The question is at which thickness of a film with (110) faces the minimum direct gap of AgGaS2 (I-42d) reaches 3.7 eV, within 0.1 eV. I answered it with HSE06+D3(BJ)-ATM calculations in the unnamed code. The structures used here were relaxed beforehand with PBE. We can only run the calculations at 4.1, 6.1, 8.2 and 10.2 Å.

Starting at 6.1 Å gives 3.0 eV. This is below the target, and the direction is not yet known. A second run at 10.2 Å gives 2.7 eV. Since that step went the wrong way, the next setting is 4.1 Å, on the other side, giving 3.7 eV. This lies within the tolerance of the target, which ends the search.